We want the biaxial strain in the (10-10) plane at which Zn5Te3Se2 (R3m) has an in-plane stress of -0.807 GPa, to within 0.200 GPa, and we find it with PBE calculations in VASP. Runs are possible at -2, -1, +1 and +2 %, and at no other settings.

The search opens at +2 %, with a result of 1.705 GPa. The value so far is too high. Since more stretching needs more tensile stress, the next setting to try is -1 %, which gives -0.925 GPa. This meets the target of -0.807 GPa within the tolerance, so no further runs are needed. In all, the search took two runs. An interpolation between the runs suggests that exactly -0.807 GPa would come at about -0.87 %.